## Finding the strain along [001] under uniaxial stress that gives Ba2HfTaO6 (P4/mmm) the wanted mean nearest-neighbour distance

The question is at which strain along [001] under uniaxial stress the mean nearest-neighbour distance of Ba2HfTaO6 (P4/mmm) reaches 2.195 Å, within 0.001 Å. We answer it with PET-MAD-S 1.6 calculations in UPET. The set of possible runs is limited to -3.6, -2.4, -1.2 and 0 %.

So first we try 0 %. That gives 2.223 Å. The value so far is too high. We know that stretching a crystal usually moves its atoms apart, so the next setting should lie on the side that corrects this. That points to −1.2 %, which gives 2.215 Å. A linear estimate from the last two points puts the target near −4.2 %. So we go to −3.6 %, the closest available setting, and get 2.195 Å. That meets the target: at −3.6 % we get 2.195 Å, after three runs in total.